On the share of Cu replaced by Ag required for a prescribed lattice parameter c of LiCuS (P4_2/mmc)

This study seeks the share of Cu replaced by Ag that brings the lattice parameter c of LiCuS (P4_2/mmc) to 5.752 Å, within 0.040 Å, by means of PBEsol calculations with the unnamed code. The available runs are restricted to settings of 0, 25, 50, 75 and 100 %.

A first calculation is made at 0 %, giving 5.373 Å. A result that is too low at the outermost setting leaves only one direction open. The subsequent run therefore used 25 %, for which the value was 5.560 Å. A linear estimate from the last two runs gives about 51 %. The nearest setting that can be used is 50 %, yielding 5.651 Å. From a linear estimate through the last two points, the target is expected near 78 %. We therefore run at 75 %, the closest available setting, and obtain 5.859 Å. No available setting meets the target of 5.752 Å within the tolerance. The adjacent settings 50 % and 75 % bracket it, and the nearer result is that of 50 %, namely 5.651 Å. A straight line between the two results would reach the target near 62 %.